# Crystals that contain niobium screened for a wanted maximum zone-centre phonon frequency without LO shift

This section identifies which of 11 crystals that contain niobium has a maximum zone-centre phonon frequency without LO shift of 666.8 cm⁻¹, within 20.0 cm⁻¹. We calculated candidates one by one with PBE+D3(BJ) in VASP.

We list below the mean nearest-neighbour distance of each candidate. The values come from earlier calculations.

| candidate | structure | mean nearest-neighbour distance (Å) |
|---|---|---|
| NbBiC2 | R3m | 2.121 |
| ScNbP2Cl2 | Pm | 2.481 |
| NbTeSe | P6_3mc | 2.658 |
| NbSnS4 | P-6m2 | 2.537 |
| NbGaS4 | P2/m | 2.413 |
| ScNbBr2N2 | Pmm2 | 2.260 |
| NbTeSe | P-6m2 | 2.694 |
| NbO2 | R-3m | 2.071 |
| NbTe2 | P6_3/mmc | 2.784 |
| NbI2O | C2 | 2.345 |
| NbF5 | I4/m | 1.902 |

The choice of candidates followed a trend from earlier results for crystals that contain niobium. In these, the maximum zone-centre phonon frequency without LO shift mostly falls as the mean nearest-neighbour distance rises.

ScNbP2Cl2 was calculated first. It gives 402.2 cm⁻¹. The value is too low. The next candidate, NbO2, has a smaller mean nearest-neighbour distance of 2.071 Å and gives 543.2 cm⁻¹. To raise the result, we chose NbF5, whose mean nearest-neighbour distance is smaller (1.902 Å). This gives 678.9 cm⁻¹. It is therefore the crystal we were looking for. The search took three runs.